We seek the share of P replaced by As at which MgP4 (P2_1/c) has a band gap of 0.399 eV, to within 0.020 eV. The answer comes from r2SCAN calculations run in VASP. Calculations are available only at 0, 12.5, 50, 75 and 100 %.

The search begins at 75 %, which yields 0.364 eV. This value is too low. One run does not show which way to move, so a second run is made at 100 %. It gives 0.338 eV.

The last two runs define a straight line that meets the target at roughly 41 %. The setting 50 % lies closest to this. It gives 0.409 eV. This result is within the tolerance. No further run is needed.

All runs discussed so far are collected in the following table, in the order of their execution.

| share replaced (%) | band gap (eV) |
|---|---|
| 75 | 0.364 |
| 100 | 0.338 |
| 50 | 0.409 |